At which biaxial strain in the (11-20) plane does AlGaO3 (R3m) attain a strain normal to the plane of 1.17 %, within 0.20 %? MACE-MPA-0 calculations in MACE address this. Runs are available at -1.6, -0.8, +0.8 and +1.6 % and at no intermediate values.

We start at −0.8 % and obtain 0.73 %.

At this stage the result is too low. It is known that a crystal that is stretched in a plane usually gets thinner across it. The search therefore moves to −1.6 %, which yields 1.51 %. Between the adjacent settings −1.6 % and −0.8 %, the results enclose the target of 1.17 %. Neither lies within the tolerance, however. The best available setting is −1.6 %, giving 1.51 %. A linear estimate puts the target at roughly −1.25 %.